### Setting the electron affinity of CuSbS2 (Pnma) by varying the thickness of a film with (100) faces

In this section I look for the thickness of a film with (100) faces that brings the electron affinity of CuSbS2 (Pnma) to 4.816 eV, within 0.006 eV, with calculations done in VASP 6.6.1 at the PBEsol level. Only the settings 6, 9, 12 and 15 Å were available for the runs.

A first run was made at 12 Å and gave 4.849 eV. As the value so far is too high and one run gives no direction, a second calculation at 6 Å was carried out, with the result 4.766 eV.

The target lies between the results at 6 Å and 12 Å, so the next run was made at 9 Å, between the two, and it gives 4.816 eV. This is close enough to the target of 4.816 eV, so the search ended after three runs.